The aim here is to find the biaxial strain in the (001) plane at which the density of MnS (I-4m2) equals 3.471 g/cm³ to within 0.004 g/cm³. The calculations use PBE as implemented in VASP. Calculations are available only at -2, -1, 0, +1 and +2 %.

A first calculation at 0 % yields 3.510 g/cm³.

So far the value is too high. It is known that stretching a crystal usually lowers its density. The next run accordingly used +1 % and obtained 3.489 g/cm³.

From a linear estimate through the last two points, the target lies at about +1.9 %. The next run therefore uses +2 % and gives 3.471 g/cm³.

This satisfies the tolerance around the target 3.471 g/cm³, and the search concludes after three runs.